The basal-plane product of resistivity and mean free path of Mg (hcp) should come to 9.732 ×10⁻¹⁶ Ω m², within 0.030 ×10⁻¹⁶ Ω m². I searched for the biaxial strain in the (0001) plane that does this, using PBE+D3 in VASP 6.6.1. We can only run it at 0, +0.5, +1 and +1.5 %.

The starting point was 0 %, which gave 10.286 ×10⁻¹⁶ Ω m².

My first run was at an end of the range. The value came out too high. That leaves settings on one side only, so I moved to +1 %. It gives 9.846 ×10⁻¹⁶ Ω m².

That went the right way, but not far enough. Next was +1.5 %, further on. It gave 9.714 ×10⁻¹⁶ Ω m².

This lies within the tolerance of the target. The search took three runs.

Interpolating between runs, exactly 9.732 ×10⁻¹⁶ Ω m² would be reached at about +1.432 %.